Using MACE-MPA-0 in MACE, we calculate the transverse speed of sound of 14 crystals of space group Pmc2_1 one by one until one comes within 0.04 km/s of 2.55 km/s.

From previous calculations, we already know the volume per atom of every candidate. They are listed below.

```
candidate	volume per atom (Å³)
InBPN	14.452
TaGaO4	12.641
Ta2NbP3	15.991
CrCoAs2	14.254
ScTaGa2Ag2	17.771
CoPtSi2	13.444
Ru2SiGe	14.429
Ca2ZrHfS6	21.904
ZrNbO4	11.666
NiIrSiGe	14.087
MgZnSe2	25.512
MgZnSnO4	11.910
CoNiSiGe	12.628
CoIrSi2	13.020
```

For crystals of space group Pmc2_1, earlier results suggest that the volume per atom and the transverse speed of sound tend to move in opposite directions: a larger volume per atom mostly means a lower transverse speed of sound. That guides which candidate to try.

Starting with CoPtSi2, we get 2.98 km/s. The result is above the target, so we move to a larger volume per atom and try ScTaGa2Ag2, at 17.771 Å³. It gives 2.08 km/s. Drawing a straight line through the last two points, the target should be near a volume per atom of 15.511 Å³. We take Ta2NbP3 (15.991 Å³), the nearest one left, and get 2.29 km/s. From the last two results, a straight line suggests a volume per atom of about 13.787 Å³. Among the remaining crystals, NiIrSiGe with 14.087 Å³ is closest. It gives 2.57 km/s. This is close enough to the target of 2.55 km/s, so the search ends with this crystal after four runs.